# Dependence of the mean nearest-neighbour distance of Li2TaNbO6 (R-3) on biaxial strain in the (0001) plane

The question was at which biaxial strain in the (0001) plane the mean nearest-neighbour distance of Li2TaNbO6 (R-3) comes to 2.0053 Å, within 0.0030 Å. We answered it with PET-OMat-S calculations in UPET. Runs can be performed at -2, -1, 0, +1 and +2 %, and at no other setting.

We started at 0 % and obtained 1.9985 Å.

So far the result is too low. It is known that stretching a crystal usually moves its atoms apart. The search therefore moves to +1 %. There the value is 2.0073 Å.

This meets the tolerance. In total, the search required two runs.